The question addressed is which of 11 crystals of two elements has a refractive index at 589 nm with excitons of 1.756, within 0.030. The refractive index at 589 nm with excitons is calculated one candidate at a time with G0W0+BSE in VASP. All calculations were performed on structures previously relaxed with HSE06+D3. The mean atomic mass of each candidate is already known and is listed below.

\begin{tabular}{lrr}
\hline
candidate & structure & mean atomic mass (u) \\
\hline
GeBr3 & R-3 & 78.09 \\
CF4 & C2/c & 17.60 \\
CO2 & rutile & 14.67 \\
HgF & I4/mmm & 109.79 \\
HgCl2 & CdI2 type & 90.50 \\
Se2C & Pbcn & 56.65 \\
AsCl3 & R-3 & 45.32 \\
HgCl & I4/mmm & 118.02 \\
CO2 & Pbcn & 14.67 \\
SO2 & Aea2 & 21.35 \\
CS2 & rutile & 25.38 \\
\hline
\end{tabular}

For crystals of two elements, it is known from earlier results that a higher mean atomic mass mostly goes with a higher refractive index at 589 nm with excitons. Candidates are chosen with this in mind. A first calculation was made for HgCl, giving 2.227. The last result lies above the target, which points to a crystal with a lower mean atomic mass. Se2C, at 56.65 u, produces 1.956. Since the result was too high, CS2 was chosen next for its lower mean atomic mass of 25.38 u. A value of 1.759 was obtained. Since this crystal meets the target, it is taken as the result of the search, which required three runs.